The target is a maximum zone-centre phonon frequency without LO shift of 525 cm⁻¹ for Si (diamond), with a tolerance of 1 cm⁻¹, and the setting to be varied is the strain along [111] under uniaxial stress. The calculations are done with PET-OMat-S in UPET. It should be kept in mind that the runs are restricted to the settings -3, -2, -1 and 0 %.

Starting at 0 %, the calculation returns 506 cm⁻¹.

With the first run at an extreme setting and its value too low, all remaining choices lay on one side. Of these, -2 % was taken next. Its result was 519 cm⁻¹.

A straight line through the last two results reaches the target at about -2.9 %. The nearest available setting is -3 %, which gives 525 cm⁻¹.

This is close enough to the target to end the search, which took three runs in total.